Using PBEsol in GPAW, we searched for the pressure at which Co2Ir (I4/mmm) has a density of 14.73 g/cm³, within 0.03 g/cm³. Only 0, 2.5, 5 and 10 GPa are available as settings for the runs.

At 0 GPa, the result is 14.60 g/cm³. It is known that pressure raises the density. The result so far was too low, so the next setting was 2.5 GPa. This gave 14.74 g/cm³.

The target was 14.73 g/cm³, and this result is within the tolerance. The search ended after two runs. An interpolation between the runs places exactly 14.73 g/cm³ at about 2.32 GPa.